One at a time, 10 crystals of space group C2/m are calculated with MACE-MPA-0 in MACE until one reaches a Debye temperature of 165.9 K, within 20.0 K. Earlier calculations provide these mean nearest-neighbour distances for the candidates:

\begin{tabular}{lr}
\hline
candidate & mean nearest-neighbour distance (Å) \\
\hline
ZrNbCo4Si4 & 2.34 \\
SnPb5Te6 & 3.25 \\
Cs8TeSeS2 & 3.61 \\
V2NiS4 & 2.32 \\
Fe3Ni8Rh & 2.51 \\
CsLaNi4As4 & 2.53 \\
Co3Pd & 2.48 \\
HfTa2Mo2C5 & 2.20 \\
Ta2Cr2CN3 & 2.04 \\
SrCa2Te3 & 3.22 \\
\hline
\end{tabular}

Among crystals of space group C2/m, earlier results link a larger mean nearest-neighbour distance to a lower Debye temperature in most cases. The search uses this.

For HfTa2Mo2C5, the first candidate, the Debye temperature comes out as 592.5 K. Since the result lies above the target, SnPb5Te6 comes next, with a larger mean nearest-neighbour distance of 3.25 Å. Its value is 165.9 K. The search ends here. This crystal meets the target of 165.9 K.